Finding a suitable maximum zone-centre phonon frequency without LO shift among crystals that contain chlorine

This search looked for a crystal among 9 crystals that contain chlorine with a maximum zone-centre phonon frequency without LO shift of 272 cm⁻¹, within 9 cm⁻¹. The maximum zone-centre phonon frequency without LO shift was computed one candidate at a time, with PBE in CP2K 2026.2. For each candidate, the mean nearest-neighbour distance was known from earlier calculations. The values were as follows.

| candidate | mean nearest-neighbour distance (Å) |
|---|---|
| Sr2NCl (R-3m) | 2.777 |
| YClO (P4/nmm) | 2.532 |
| Tl3BrCl2 (P-6m2) | 3.295 |
| RbLaCl4 (R-3m) | 2.956 |
| Rb2TeCl6 (Fm-3m) | 2.844 |
| Rb5ICl4 (P4/mmm) | 3.408 |
| KCl (rock salt) | 3.190 |
| KTlCl2 (P-3m1) | 3.216 |
| Cs2SnCl6 (Fm-3m) | 2.789 |

Since earlier results for crystals that contain chlorine mostly paired a larger mean nearest-neighbour distance with a lower maximum zone-centre phonon frequency without LO shift, this was used to decide which candidate to try. The first candidate was Rb5ICl4, with a calculated maximum zone-centre phonon frequency without LO shift of 154 cm⁻¹. Since the result was below the target, I moved to a smaller mean nearest-neighbour distance and took KTlCl2 (3.216 Å). This gave 147 cm⁻¹. Against the rule of thumb, KTlCl2 took the result further from the target. The mean nearest-neighbour distance was clearly not the only thing that counted, and the search went on. Because the result was too low, the search turned to a smaller mean nearest-neighbour distance. RbLaCl4, with a mean nearest-neighbour distance of 2.956 Å, gave 236 cm⁻¹. A linear estimate from the last two results placed the target at a mean nearest-neighbour distance of about 2.851 Å. The nearest candidate left was Rb2TeCl6 (2.844 Å), which gave 271 cm⁻¹. This matched the target of 272 cm⁻¹, and the search was stopped.